Which of 12 films that contain magnesium had a surface energy of 0.59 J/m², within 0.03 J/m²? We calculated one candidate after another with PBE in VASP 6.6.1. Earlier calculations had given the mean nearest-neighbour distance for every candidate, as listed below.

```
candidate         crystal structure    film  mean nearest-neighbour distance (Å)
MgGeO3(001)                    C2/m  11.8 Å                                1.875
Mg2CdHgTe4(010)                  Cm   9.3 Å                                2.789
MgZnTe2(11-20)                 P3m1   6.7 Å                                2.669
Mg2PCl(11-20)                  P3m1  11.9 Å                                2.490
MgGeP2(110)                   I-42d   8.2 Å                                2.357
MgZn5O6(10-10)                 P31m   9.9 Å                                1.949
MgBeO2(11-20)                  P3m1   7.6 Å                                1.681
MgZnO2(100)                    Pmmn   4.6 Å                                2.086
MgZn2CdTe4(010)                  Cm   9.0 Å                                2.679
MgZn2CdO4(11-20)               P3m1   6.7 Å                                1.960
MgTe(10-10)               NiAs type  14.7 Å                                2.945
Mg3Cd(0001)                P6_3/mmc   7.6 Å                                3.141
```

In earlier results for films that contain magnesium, the surface energy was mostly lower when the mean nearest-neighbour distance was larger. The candidates were chosen with this in mind. The first candidate was MgZn2CdTe4(010), with a surface energy of 0.23 J/m². The result was below the target, so MgGeP2(110) came next, at a smaller mean nearest-neighbour distance of 2.357 Å. It gave 0.69 J/m². The linear estimate pointed to a mean nearest-neighbour distance of about 2.427 Å. Among the remaining candidates, Mg2PCl(11-20) was nearest with 2.490 Å, and it gave 0.57 J/m². This was the crystal the search had been looking for, found after three runs.